Target: a uniaxial stress of 0.141 GPa (tolerance 0.040 GPa) for RbZn4As3 (P4/mmm), adjusted through the strain along [110] under uniaxial stress. Method: CHGNet 0.3.0+D3(BJ), the chgnet package. Within this data set, the setting takes the values -1.6, -0.8, +0.8 and +1.6 % only.

The first run, at −1.6 %, gives −0.523 GPa.
The value obtained so far is too low, and more stretching needs more tensile stress. The search therefore moved to −0.8 %, where the result is −0.267 GPa.
The last two results, connected by a straight line, meet the target at about +0.48 %. At +0.8 %, the closest available setting, the result is 0.168 GPa.
+0.8 % yields 0.168 GPa and thus satisfies the target of 0.141 GPa. The search comprised three runs.